One of 12 crystals that contain aluminium is to be found whose mean nearest-neighbour distance is 1.98 Å, to within 0.03 Å. PBEsol+D3(BJ) calculations in Quantum ESPRESSO treat one candidate at a time.

Known beforehand is the mean atomic mass of every candidate:

\begin{tabular}{lrr}
\hline
candidate & structure & mean atomic mass (u) \\
\hline
Al4As3P & Pmm2 & 45 \\
GaAlP2 & P3m1 & 40 \\
Al2InP2N & P3m1 & 41 \\
Al2AsP & P3m1 & 40 \\
Al2BP2N & P3m1 & 23 \\
Al2GaP2N & P3m1 & 33 \\
Al4SeCN2 & I-42m & 28 \\
AlBN2 & P-6m2 & 16 \\
AlBN2 & P3m1 & 16 \\
GaAlSb2 & P-4m2 & 85 \\
AlN & wurtzite & 20 \\
AlPN2 & P-6m2 & 21 \\
\hline
\end{tabular}

Since earlier results for crystals that contain aluminium mostly pair a higher mean atomic mass with a larger mean nearest-neighbour distance, the search is guided by the mean atomic mass.

For Al2AsP, the first candidate, the mean nearest-neighbour distance is 2.37 Å. The result is above the target. A lower mean atomic mass is needed, so AlBN2 (P-6m2) (16 u) comes next and gives 1.65 Å. Linear estimate from the last two results: mean atomic mass about 27 u. The nearest remaining candidate, Al4SeCN2 at 28 u, gives 1.98 Å. The search is over: this is the crystal sought. Total: three runs.